This search goes through 10 crystals of three elements to find a formation energy of −0.6860 eV/atom within 0.0600 eV/atom. The calculations use MACE-MPA-0 in MACE 0.3.16, one candidate at a time. The volume per atom of each candidate is known from earlier calculations. The values are listed below.

| candidate | structure | volume per atom (Å³) |
|---|---|---|
| LuAlO3 | R3c | 10.24 |
| Fe3Ni8Rh | C2/m | 11.53 |
| ZrNi2Sn | P6_3/mmc | 16.06 |
| Ta2CuW | P4/mmm | 16.19 |
| ZnSnO3 | P2/c | 11.69 |
| Al4CdCo | Pmma | 16.48 |
| LaSnPb2 | P4/mmm | 29.59 |
| HfCoSi | half-Heusler | 15.91 |
| LuAgSi | P-62m | 19.17 |
| HfNb2N3 | P-3m1 | 11.21 |

For crystals of three elements, earlier results link the volume per atom to the formation energy. Those with a larger volume per atom mostly have a higher formation energy. The search makes use of this trend. For Ta2CuW, the first candidate, the formation energy is 0.0214 eV/atom. Since the value is too high, ZnSnO3 is taken next for its smaller volume per atom of 11.69 Å³. The result is −1.5382 eV/atom. A linear estimate from the last two results places the target near a volume per atom of 14.15 Å³. The closest remaining candidate is HfCoSi, at 15.91 Å³, which gives −0.6647 eV/atom. The result agrees with the target of −0.6860 eV/atom within the tolerance. This crystal is the one looked for.